**Matching a target maximum zone-centre phonon frequency without LO shift within a set of crystals of space group R3**

Among 8 crystals of space group R3, we look for one with a maximum zone-centre phonon frequency without LO shift of 668 cm⁻¹, within 10 cm⁻¹, calculating the maximum zone-centre phonon frequency without LO shift with SevenNet-l3i5 in SevenNet 0.13.0 for one candidate at a time.

The mean atomic mass of each candidate is already available, as the following table shows.

```
candidate   mean atomic mass (u)
ScAlGaInS6                    45
Zn3TeO6                       42
Lu2ScAlO6                     52
MgCdSn2O6                     47
YAl2GaO6                      31
V2CdGeO6                      38
Ti2RuBiO6                     50
Ta3Nb3AlPt                   130
```

For crystals of space group R3, earlier results indicate that the maximum zone-centre phonon frequency without LO shift is mostly lower where the mean atomic mass is higher. We rely on this when choosing candidates.

The search starts with Ta3Nb3AlPt, which gives 291 cm⁻¹.

Since the value is too low, the next candidate should have a lower mean atomic mass. We chose Lu2ScAlO6, with 52 u, and found 627 cm⁻¹.

Following a straight line through the previous two results, the target lies at a mean atomic mass of about 42 u. We therefore take Zn3TeO6, whose mean atomic mass of 42 u is closest among the rest, and obtain 651 cm⁻¹.

A linear estimate from the two latest results points to a mean atomic mass around 35 u, and V2CdGeO6 (38 u) is the nearest candidate still left. It gives 674 cm⁻¹.

This meets the target of 668 cm⁻¹ within the tolerance, so the search ends with this crystal.